Tuning the in-plane stress of Na2NiH4Se2O10 (P-1) by changing the biaxial strain in the (100) plane

We searched for the biaxial strain in the (100) plane at which Na2NiH4Se2O10 (P-1) had an in-plane stress of 0.70 GPa, allowing a deviation of 0.20 GPa. All runs used PBE in VASP 6.6.1. We restricted ourselves to -2, -1, +1 and +2 %, because no calculations could be carried out at any other setting.

As a starting point we chose -2 %. The result was -1.66 GPa. At this point the value was too low. We knew that more stretching needs more tensile stress, so we chose -1 % as the next setting, on the side that this pointed to. It gave -0.81 GPa. Using a linear estimate from the last two runs, we expected the target at about +0.8 %. The run at +1 %, the nearest available setting, gave 0.73 GPa. Since this was close enough to the target of 0.70 GPa, no further runs were needed.